The aim is to determine at which biaxial strain in the (001) plane the volume per atom of Sr2TiO4 (I4/mmm) reaches 12.901 Å³, within 0.030 Å³. This is addressed with calculations at the PBEsol level in VASP. Calculations are available only at -3, -2, -1 and 0 %.

Initially, a run is made at −1 %. It returns 13.258 Å³. Because stretching a crystal usually gives it more volume, a value that is too high points to −2 % as the next setting. This run gives 13.081 Å³.

On a linear estimate from the last two points, the target would be met at about −3.0 %. A run at −3 %, the nearest setting available, gives 12.905 Å³. The run at −3 %, giving 12.905 Å³, satisfies the target. The search is complete after three runs.